The question here is which of 10 films with (001) faces has a surface energy of 0.71 J/m², within 0.07 J/m². The surface energy is calculated with vdW-DF-cx in SIESTA, one candidate at a time.

Earlier calculations provide the mean nearest-neighbour distance for all candidates. They are collected here.

| candidate | crystal structure | film | mean nearest-neighbour distance (Å) |
|---|---|---|---|
| Al4Ni3(001) | C2/m | 13.6 Å | 2.4031 |
| MgO(001) | rock salt | 10.5 Å | 2.1241 |
| CdSb(001) | Pbca | 12.7 Å | 2.8106 |
| LuBi(001) | rock salt | 18.4 Å | 3.0459 |
| AlAu2(001) | I4/mmm | 13.1 Å | 2.7466 |
| ZnO(001) | rock salt | 14.9 Å | 2.1302 |
| Pd(001) | fcc | 5.9 Å | 2.7286 |
| NaCl(001) | rock salt | 14.0 Å | 2.8212 |
| Ba2SnO4(001) | I4/mmm | 19.9 Å | 2.2622 |
| SnO2(001) | rutile | 4.8 Å | 2.0124 |

For films with (001) faces, earlier results suggest that a larger mean nearest-neighbour distance usually comes with a lower surface energy, and the search follows this.

For the first candidate, ZnO(001), the surface energy comes out as 1.19 J/m². The value is too high, which points to a larger mean nearest-neighbour distance. The next choice, Al4Ni3(001) at 2.4031 Å, yields 1.85 J/m². The result for Al4Ni3(001) moved away from the target, against the rule of thumb, so the mean nearest-neighbour distance is not all that counts. The search continues. Since the result exceeds the target, the next choice is LuBi(001), whose mean nearest-neighbour distance of 3.0459 Å is larger. It yields 0.73 J/m². That matches the target of 0.71 J/m², so this crystal is the one sought.